### Locating the strain along a shortest lattice vector under uniaxial stress at which TiPt2Se4S2 (single layer) attains a given band gap

At what strain along a shortest lattice vector under uniaxial stress does the band gap of TiPt2Se4S2 (single layer) reach 0.78 eV, within 0.01 eV? We answer this with r2SCAN calculations in VASP. Runs are limited to -2, -1, 0, +1 and +2 %, and no intermediate settings are available.

At 0 %, the starting point, the result is 0.84 eV. As the result is too high and the direction of change is not yet known, a second calculation follows at +2 %. It yields 0.94 eV. A linear estimate from the last two results places the target near −1.2 %. We therefore run at −1 %, the closest available setting, and obtain 0.78 eV. With this, the target of 0.78 eV is met within the tolerance, and the search stops here.